Task: find which of 10 crystals of space group Cm had a mean nearest-neighbour distance of 2.980 Å, within 0.010 Å. The mean nearest-neighbour distance was calculated with PET-OMat-S in UPET, one candidate at a time. The table gives the known mean atomic mass of every candidate.

| candidate | mean atomic mass (u) |
|---|---|
| Ga5InAs3P3 | 65 |
| In5AsP3N | 76 |
| GaInP2 | 62 |
| Ga5SbAs2P4 | 62 |
| Si3Sn4Pb | 96 |
| Al8SbP7 | 35 |
| BiSb3Te4Se2 | 124 |
| In4Cu5Sn | 90 |
| AlGaIn2As4 | 78 |
| Pd6Pt2SiGe7 | 98 |

For crystals of space group Cm, earlier results showed mean atomic mass and mean nearest-neighbour distance rising together: where the mean atomic mass was higher, the mean nearest-neighbour distance was mostly larger as well. The candidates were chosen accordingly.

The first crystal calculated was Pd6Pt2SiGe7, with a result of 2.499 Å. Result too low. Moved to a higher mean atomic mass with BiSb3Te4Se2 (124 u): 2.976 Å. That matched the target of 2.980 Å within the tolerance, and the search among crystals stopped here.